### Tuning the density of Zn8SeS7 (P3m1) by biaxial strain in the (0001) plane

This memo reports a search for the biaxial strain in the (0001) plane at which Zn8SeS7 (P3m1) has a density of 4.29 g/cm³, to within 0.01 g/cm³. All runs use Stillinger-Weber in LAMMPS 22 Jul 2025. Only the following settings can be checked: -1.5, -0.75, 0, +0.75 and +1.5 %.

First, at −1.5 %: 4.31 g/cm³.

The value so far is too high. Since stretching a crystal usually lowers its density, the next run moves to 0 %, which gives 4.25 g/cm³.

Drawing a straight line through the last two results puts the target near −1.00 %. At −0.75 %, the nearest setting available, the result is 4.28 g/cm³.

With 4.28 g/cm³ at −0.75 %, the target is reached in three runs.